**Finding a crystal with a chosen minimum direct gap among crystals that contain aluminium**

This section searches 11 crystals that contain aluminium for one with a minimum direct gap of 3.454 eV. A deviation of 0.090 eV is allowed. Each candidate is calculated separately with LDA in GPAW. The crystal structures had been relaxed with r2SCAN+rVV10 before these calculations.

The following table gives the mean atomic mass of each candidate, which is already known.

```
candidate,mean atomic mass (u)
AlB2N3 (Fmm2),15.10
AlB2N3 (C2/m),15.10
AlGa2N3 (Fmm2),34.74
Al3B5P2N6 (P3m1),17.56
Al2B4P3N3 (Amm2),19.35
AlGeTe3 (P-31m),96.48
AlB2N3 (Cm),15.10
AlBN2 (P-6m2),16.45
Al2B4As3N3 (Amm2),30.33
AlBN2 (Pmm2),16.45
AlB2N3 (Cmcm),15.10
```

Among crystals that contain aluminium, a higher mean atomic mass mostly goes with a smaller minimum direct gap. This is known from earlier results. It helps us choose the next candidate. I started with Al2B4As3N3. The calculation gives 1.085 eV. The last result is below the target. So I looked for a lower mean atomic mass. AlB2N3 (Fmm2) has a mean atomic mass of 15.10 u and gives 3.507 eV. The target of 3.454 eV is met within the tolerance. The search over crystals took two runs.